Among 13 crystals that contain strontium, we seek one whose formation energy equals -2.687 eV/atom within 0.100 eV/atom. The formation energy is computed with LDA in GPAW, for a single candidate per run. The following table gives the known mean atomic mass of the candidates.

| candidate | structure | mean atomic mass (u) |
|---|---|---|
| Sr3CaZn2N4 | Amm2 | 48.97 |
| Sr2InSbO6 | P4/mmm | 50.78 |
| SrHfH6 | C2/m | 34.02 |
| SrVSeO2 | P4/mmm | 49.91 |
| SrCd3O4 | Pm-3m | 61.11 |
| SrHfGa10Co2 | Pmmm | 77.23 |
| SrCdO2 | R-3m | 58.01 |
| SrTiO3 | P4mm | 36.70 |
| Sr2Hg | I4/mmm | 125.28 |
| BaSrTi2O6 | Fm-3m | 41.67 |
| Sr2NbBiO6 | Amm2 | 57.31 |
| BaSrZnMoO6 | F-43m | 48.23 |
| SrZnSbF | P4/nmm | 73.44 |

The choice is guided by earlier results for crystals that contain strontium. In those, crystals with a higher mean atomic mass mostly show a higher formation energy. The first calculation, for SrHfGa10Co2, gives -0.380 eV/atom. We are above the target and go to a lower mean atomic mass: the calculation for SrTiO3, with a mean atomic mass of 36.70 u, yields -3.536 eV/atom. The last two results, on a straight line, point to a mean atomic mass of roughly 47.60 u. Among those left, BaSrZnMoO6 is closest (48.23 u). Result: -2.711 eV/atom. This crystal is therefore the one we were looking for, and the search ends after three runs.